# Which biaxial strain in its plane gives HfTeS (single layer) the mean nearest-neighbour distance I wanted

I wanted to find the biaxial strain in its plane at which HfTeS (single layer) has a mean nearest-neighbour distance of 2.6314 Å, give or take 0.0010 Å, and used PBEsol in VASP to get there. My runs are limited to -1.2, 0, +1.2 and +2.4 %, with nothing in between.

My first run was at 0 %, which gives 2.6348 Å. So far the value is too high. We know that stretching a crystal usually moves its atoms apart, so the next setting I tried was -1.2 %. It gave 2.6284 Å. Between the neighbouring settings -1.2 % and 0 %, the result crosses 2.6314 Å, yet both miss the tolerance. The best I have is -1.2 %, at 2.6284 Å. If you draw a straight line between the two, it reaches 2.6314 Å at about -0.6 %.